**Biaxial strain in the (0001) plane as a control on the maximum zone-centre phonon frequency without LO shift of Ga2TeSe (P-3m1)**

Goal: a maximum zone-centre phonon frequency without LO shift of 289.0 cm⁻¹ for Ga2TeSe (P-3m1), within 0.8 cm⁻¹, by choice of biaxial strain in the (0001) plane. The runs are done with PBE+D3(BJ) in GPAW. The choice of settings is limited to 0, +1.2, +2.4 and +3.6 %.

The first run, at +3.6 %, gives 279.2 cm⁻¹. The first result, taken at an end of the range, was too low. This leaves only one direction open. Running with +2.4 % gives 284.2 cm⁻¹. Fitting a straight line to the last two results puts the target near +1.2 %. The run at +1.2 %, the nearest setting, gives 289.5 cm⁻¹. The value is close enough to the target, so the search ends after three runs.